Among 8 point defects in crystals that contain iron, one with a substitution energy of 1.7 eV, within 0.1 eV, was searched for by calculating candidates one by one with MACE-MPA-0 in MACE.

The change in volume per atom of each candidate, known from earlier calculations, is listed in the following table.

\begin{tabular}{lrrr}
\hline
candidate & crystal structure & defect & change in volume (\%) \\
\hline
Li3FeN2 & Ibam & Cu-doped, cell of 24 atoms & 0.56 \\
FeS2 & Pnnm & Sb-doped, cell of 24 atoms & 2.80 \\
FeNi6Pt & Fm-3m & Au-doped, cell of 32 atoms & 0.47 \\
FeIr4 & I4/m & Zn-doped, cell of 30 atoms & 0.31 \\
GaFeCo2 & Heusler & Al-doped, cell of 32 atoms & -0.09 \\
Fe6NiPt & Fm-3m & Cu-doped, cell of 32 atoms & 0.26 \\
LiFeP & P4/nmm & Cl-doped, cell of 24 atoms & 0.85 \\
Fe2As & P4/nmm & Mn-doped, cell of 24 atoms & 0.04 \\
\hline
\end{tabular}

Among point defects in crystals that contain iron, a larger change in volume per atom has mostly gone with a higher substitution energy in earlier results. The search was guided by this relation.

1. With Mn-doped Fe2As as the first candidate, the substitution energy is -0.2 eV.
2. With the value below the target, we turned to Sb-doped FeS2, whose change in volume per atom is larger at 2.80 %, giving 1.7 eV.

Accordingly, this is the crystal being sought, found after two runs.